Tuning the in-plane stress of Sn2SeS (Pmm2) by biaxial strain in the (001) plane

The question addressed here is at which biaxial strain in the (001) plane the in-plane stress of Sn2SeS (Pmm2) comes to 0.93 GPa within 0.20 GPa. Calculations with PBE+rVV10L in VASP 6.6.1 provide the answer. Calculations are available only at the settings -2, -1, +1 and +2 %.

The first run, at +2 %, gives 1.87 GPa. Physical reasoning fixes the next step. The present value is too high, and more stretching needs more tensile stress, so the search continues with −1 %, giving −1.04 GPa. A linear estimate from the last two results places the target near +1.0 %. The closest setting available, +1 %, yields 0.96 GPa. The result therefore matches the target of 0.93 GPa within the tolerance, and no further runs are needed.

In the order in which they were performed, the runs are as follows.

| strain (%) | in-plane stress (GPa) |
|---|---|
| 2 | 1.87 |
| −1 | −1.04 |
| 1 | 0.96 |